The aim is the share of La replaced by Y giving LaCuO2 (R-3m) a band gap of 2.917 eV, within 0.009 eV, found by r2SCAN calculations in the unnamed code. The runs are restricted to 0, 33.3, 66.7 and 100 %.

The first run, at 66.7 %, gives 2.852 eV. As the value is too low and the trend unknown, a second run at 100 % yields 2.917 eV. The result matches the target of 2.917 eV within the tolerance, so the search ends after two runs.